Target: a maximum zone-centre vibration frequency of 727 cm⁻¹ for Si7Ge3 (Imm2), give or take 20 cm⁻¹. The setting to find is the share of Ge replaced by C. Calculations are done with PET-OMAD-S in UPET. The available settings are 0, 33.3, 66.7 and 100 %. There are no runs at any other setting.

We start at 66.7 %. That gives 759 cm⁻¹. 33.3 % next, since the result is too high and a single run shows no direction. It gives 718 cm⁻¹. That meets the target of 727 cm⁻¹ within the tolerance, which ends the search.